## Target electron affinity within a group of films with (11-20) faces

This entry searches 12 films with (11-20) faces for one with an electron affinity of 1.4 eV, within 0.1 eV. Candidates are calculated one by one with HSE06@PBE in GPAW. The calculations use structures relaxed beforehand with PBEsol.

The table below gives the band gap of every candidate. These values come from earlier calculations.

```
candidate           crystal structure                     film  band gap (eV)
Sn2PbTe2Se(11-20)                P3m1                    6.6 Å          0.652
AlIn3P4(11-20)                   P3m1                    6.1 Å          1.873
LiYS2(11-20)                     R-3m                    5.8 Å          2.438
Li2In2S3O(11-20)                    –    8 Å, O at the surface          3.417
NaYSO(11-20)                     P3m1                    6.4 Å          3.719
NaBiS2(11-20)                    R-3m                    6.0 Å          1.012
K2BrCl(11-20)                    R-3m                    4.5 Å          5.385
ZnCdTeSe(11-20)                  P3m1                    4.3 Å          3.216
Cd2SeS(11-20)                     R3m                    6.3 Å          2.454
Ga2AsP(11-20)                    P3m1                    5.9 Å          1.524
K3Na2Bi5S10(11-20)                  –  10 Å, Na at the surface          1.732
AlBAsN(11-20)                     R3m                    9.8 Å          1.432
```

For films with (11-20) faces, earlier results indicate that the electron affinity is mostly smaller where the band gap is larger. The search uses this to decide which candidate to try.

AlIn3P4(11-20) is calculated first. It gives 4.1 eV.

The result is above the target. K2BrCl(11-20) has a larger band gap (5.385 eV) and is tried next. It gives 1.4 eV.

That matches 1.4 eV. Search done after two runs.